# Tuning the volume per atom of SrSe (rock salt) by share of Se replaced by Te

We want to find the share of Se replaced by Te at which the volume per atom of SrSe (rock salt) reaches 31.52 Å³, within 0.30 Å³. To answer this, we run calculations with PBEsol in VASP 6.6.1. For this question, the available settings are 0, 25, 50, 75 and 100 %, and we cannot compute any values in between.

The first run, at 0 %, gives 29.85 Å³. I start at one end of the range, and the result falls short. This leaves settings on one side only. With 50 %, the value becomes 33.16 Å³. A linear estimate from the last two points puts the target at about 25 %. The closest setting available is 25 %, and it yields 31.55 Å³. Since the value is within the tolerance, the search ends.

To keep track of the steps, the table below sets out every run in the order in which it happens.

| share replaced (%) | volume per atom (Å³) |
|---|---|
| 0 | 29.85 |
| 50 | 33.16 |
| 25 | 31.55 |